Finding the biaxial strain in the (001) plane that gives InHgAsS3 (Cc) a chosen mean nearest-neighbour distance

The mean nearest-neighbour distance of InHgAsS3 (Cc) is to reach 2.429 Å within 0.001 Å. The biaxial strain in the (001) plane needed is found by calculations with PBE in Quantum ESPRESSO. Of all settings, only -0.75, 0, +0.75 and +1.5 % can be used for runs.

First run at +1.5 % gives 2.436 Å.

It is known that stretching a crystal usually moves its atoms apart. With the value too high, this favours +0.75 %, which gives 2.433 Å.

A straight line through the last two results points to about -0.25 %. The nearest setting, 0 %, gives 2.430 Å.

The search is complete after three runs, as this result lies within tolerance.

The table lists every run in the order performed.

```
strain (%)  mean nearest-neighbour distance (Å)
1.5                                       2.436
0.75                                      2.433
0                                         2.430
```